I want the pressure that brings the lattice parameter c of Si3N4 (P6_3/m) to 2.8486 Å, within 0.0030 Å, and I find it through PBEsol calculations in VASP. Runs are possible at 0, 5, 10 and 20 GPa, and at no settings outside this list.

I start at 5 GPa, which gives 2.8934 Å.

At this point the result was too high. It is known that pressure usually shortens the lattice parameters, so the next run used 20 GPa and gave 2.8482 Å.

The value is within the tolerance, which completes the search in two runs.

Between the runs, the value would pass exactly 2.8486 Å near 19.87 GPa.